The aim is to find, among 15 crystals of space group Cm that contain sulfur, one whose band gap equals 0.43 eV within 0.09 eV. Candidates are calculated one at a time with r2SCAN, using the unnamed plane-wave code. Prior to these calculations, the structures were relaxed with PBEsol. The candidates and their known mean atomic mass are as follows.

```
candidate      mean atomic mass (u)
Cr5Te5S3                      76.47
Ag2As2Te3S3                   84.46
Mg5Se2S3                      37.56
Ag2P2Te3S3                    75.67
Bi2Sb2Te5S                   133.15
Cd10Se9S                      93.34
Cs4Fe2S5                      73.06
Ti3SeS2                       47.78
Ag2As2Te2SeS3                 79.59
Al2GaInS6                     43.09
Ag2As2Se3S3                   69.87
Zn2SeS                        60.45
Pt2TeSe2S                    117.96
Co3Ni3Sn4TeS3                 75.11
Cs4P2S5                       68.54
```

Earlier results for crystals of space group Cm that contain sulfur show that those with a higher mean atomic mass mostly have a smaller band gap. This guides the choice of candidates. The calculation begins with Pt2TeSe2S and yields 0.00 eV. To raise the result, we select Ag2As2Te3S3, with a lower mean atomic mass of 84.46 u. Its value is 0.00 eV. Being below the target, the result calls for a lower mean atomic mass. The next candidate, Co3Ni3Sn4TeS3 at 75.11 u, gives 0.00 eV. This is below the target, so a crystal with a lower mean atomic mass is next: Cs4P2S5, with 68.54 u. It gives 2.37 eV. A straight line through the two most recent results meets the target at a mean atomic mass near 73.92 u. The nearest remaining candidate, Cs4Fe2S5 with 73.06 u, gives 0.16 eV. The value is too low. We therefore turn to Ag2As2Se3S3, whose mean atomic mass is lower at 69.87 u, and obtain 0.48 eV. This matches the target of 0.43 eV, so the search ends with this crystal.